Objective: a volume per atom of 15.25 Å³ ± 0.05 Å³ for TaNbGa6 (P4/mmm), reached by adjusting the biaxial strain in the (001) plane. Method: r2SCAN, run in VASP 6.6.1. Only -1.5, 0, +1.5 and +3 % are available as settings for the runs.

At 0 %, the first calculation yields 15.60 Å³. Status: the value is too high. It is known that stretching a crystal usually gives it more volume. Setting -1.5 % lies on the side this indicates, and its result is 15.23 Å³. This is within tolerance of the target, and the search ends.